### Finding the biaxial strain in the (0001) plane that gives AlGaSbAs (P3m1) the wanted in-plane stress

The question was which biaxial strain in the (0001) plane brings the in-plane stress of AlGaSbAs (P3m1) to -1.57 GPa, give or take 0.30 GPa. I answered it with LDA runs in VASP. We can only run it at -2, -1, +1 and +2 %.

First I tried -2 %. The result was -3.19 GPa. We are too low at this point. It is known that more stretching needs more tensile stress. That points to +1 %, which gives 1.43 GPa.

Drawing a straight line through the last two points gives about -0.9 %. The closest I could run was -1 %, which gave -1.54 GPa. This lies within the tolerance of the target. The search took three runs.